We look for the share of In replaced by Al at which InN (zinc blende) has a lattice parameter a of 4.7012 Å, within 0.0300 Å, and run PBE calculations in VASP 6.6.1 to find it. Runs exist only at the following settings: 0, 25, 50, 75 and 100 %.

At 100 %, the first calculation yields 4.4011 Å. A value that is too low at the outermost setting leaves only one direction open. The search therefore tries 50 % next and obtains 4.7164 Å. This value falls within the tolerance of the target, so the search ends here after two runs.